Which pressure gives ZnS (zinc blende) a minimum direct gap of 2.81 eV, within 0.01 eV? Runs with r2SCAN in Quantum ESPRESSO 7.5 settle it. The structures used here are PBEsol relaxations. Calculations can be done at 0, 1.5, 3 and 4.5 GPa and at no other setting.

The first run, at 4.5 GPa, gives 2.96 eV. Starting at the extreme setting left a value that is too high. Every remaining setting lies on one side. The next run uses 3 GPa and gives 2.89 eV. A straight line through the last two runs reaches the target at about 1.3 GPa. The nearest available setting is 1.5 GPa, which gives 2.81 eV. This meets the target of 2.81 eV within the tolerance, and the search ends after three runs.